### Searching crystals that contain oxygen for a given mean nearest-neighbour distance

A crystal is sought among 10 crystals that contain oxygen whose mean nearest-neighbour distance lies within 0.0100 Å of 1.8038 Å. The candidates are calculated in turn with MACE-MPA-0, run in MACE. Known mean atomic masses of the candidates:

```
candidate	structure	mean atomic mass (u)
Mn2CdSiO6	P-3m1	35
La2TiZnO6	Fm-3m	49
K2TaNbO6	Fm-3m	45
SrZrO3	cubic perovskite	45
Li3TaO4	Pmn2_1	33
AlGaO3	Cc	29
ZrRuPb2O6	I4mm	70
ZnAlInO4	Imma	39
CsRb6Na5O12	Pmm2	40
Sr2ZrTi2SnPb2O12	I4mm	54
```

The choice is guided by a trend seen in earlier results for crystals that contain oxygen: where the mean atomic mass is higher, the mean nearest-neighbour distance is mostly larger. First, ZrRuPb2O6 is calculated, with a mean nearest-neighbour distance of 2.1504 Å. The result is above the target. The next candidate should have a lower mean atomic mass, and CsRb6Na5O12 (mean atomic mass 40 u) gives 2.1023 Å. The value is too high. Moving to a lower mean atomic mass, we calculate AlGaO3, whose mean atomic mass is 29 u, and obtain 1.8044 Å. With a result this close to 1.8038 Å, this crystal is the one looked for, and the search is complete.